This section describes a search among 10 point defects in crystals that contain tin for a maximum gap near the Fermi level of 2.0 eV, with a tolerance of 0.1 eV. Calculations are performed with rev-vdW-DF2 in Quantum ESPRESSO, one candidate at a time. Values of change in volume per atom from earlier calculations are given for each candidate in the following table.

| candidate | crystal structure | defect | change in volume (%) |
|---|---|---|---|
| SnBiSbSe4 | R3m | As-doped, cell of 28 atoms | -1.74 |
| GeSnO2 | P4/nmm | F-doped, cell of 32 atoms | -1.65 |
| SnCl2 | Pnma | 25% Bi | 4.47 |
| SnSb2Te4 | R-3m | 6.25% P | -2.71 |
| ZrSnSe2S2 | P3m1 | In-doped, cell of 36 atoms | -1.66 |
| SnPb3O4 | P4mm | Sb-doped, cell of 32 atoms | -2.48 |
| SnPS3 | R-3 | Tl-doped, cell of 30 atoms | -0.27 |
| Ge2Sn2Se3S | Pm | 16.7% As | -1.39 |
| Sn2PbO3 | P4/nmm | Bi-doped, cell of 24 atoms | -3.04 |
| Sn2SeS3 | P3m1 | I-doped, cell of 24 atoms | 4.67 |

Earlier results for point defects in crystals that contain tin show that those with a larger change in volume per atom mostly have a larger maximum gap near the Fermi level. This is used to guide the choice of candidates.

1. The first candidate is Tl-doped SnPS3, for which a maximum gap near the Fermi level of 1.2 eV is obtained.
2. This result is below the target, so a crystal with a larger change in volume per atom is taken next: SnCl2 with 25% Bi, whose change in volume per atom is 4.47 %. It gives 2.0 eV.

The search ends here, since this crystal reaches the target of 2.0 eV within the tolerance after two runs.